At what share of Sn replaced by Ge is the band gap of SnF2 (P4_12_12) equal to 3.837 eV, within 0.040 eV? We settle this with PBE calculations in the unnamed code. Only the settings 0, 25, 50, 75 and 100 % can actually be computed here.

A first run at 100 % comes out at 4.032 eV. We started at the edge of the range and landed too high. From here the search can only go one way, so we try 50 %. This gives 3.639 eV. From a linear estimate, the target should lie near 75 %. The closest setting available is 75 %, giving 3.821 eV. This lands close enough to 3.837 eV, and we stop.

Putting it all together, the runs appear below in the sequence they were carried out.

```
share replaced (%)  band gap (eV)
100                         4.032
50                          3.639
75                          3.821
```